**Finding the strain along [001] under uniaxial stress at which Na2MnCl4 (Pbam) has a given transverse strain**

Exercise: at which strain along [001] under uniaxial stress does the transverse strain of Na2MnCl4 (Pbam) reach 0.89 %, within 0.09 %? We answer this with calculations using PBE in VASP. The runs can be done at -3, -1.5, +1.5 and +3 %. No other settings are possible.

We start at −1.5 %. The result is 0.46 %.

The value so far is too low. We know that a crystal that is stretched in one direction usually shrinks across it. So the next setting is −3 %, on the side this points to. It gives 0.92 %.

This value is close enough to the target of 0.89 %. The search stops here.

For exactly 0.89 %, interpolation between the runs gives about −2.90 %.